The task is to find the biaxial strain in the (110) plane at which the mean nearest-neighbour distance of TaRuPb2O6 (P4/mmm) reaches 2.1155 Å, within 0.0010 Å. This is answered by calculations with r2SCAN in VASP. Calculations can be carried out only at the following settings: -2, -1, 0, +1 and +2 %.

Starting at 0 %, the calculation gives 2.1276 Å.

The current value is too high. It is known that stretching a crystal usually moves its atoms apart, so the search continues with −1 %, which yields 2.1217 Å.

Drawing a straight line through the last two points puts the target near −2.1 %. The next run is therefore made at −2 %, the nearest available setting, and gives 2.1148 Å.

The result agrees with the target of 2.1155 Å within the tolerance, so the search is complete after three runs.